Finding the share of P replaced by Sb that gives Al2AsP (R3m) the density we want

Which share of P replaced by Sb gives Al2AsP (R3m) a density of 3.922 g/cm³, to within 0.050 g/cm³? We find out by calculating with PBE in GPAW. Here the calculations cover 0, 33.3, 66.7 and 100 % and no other settings.

We start at 33.3 % and get 3.346 g/cm³.
We're below the target, but with a single run we can't tell which direction helps. So we run at 0 % and get 2.987 g/cm³.
The linear estimate from the last two runs puts the target at about 87 %. So we go to 100 %, the nearest setting we have, which gives 3.890 g/cm³.
That is within the tolerance, so we stop here after three runs.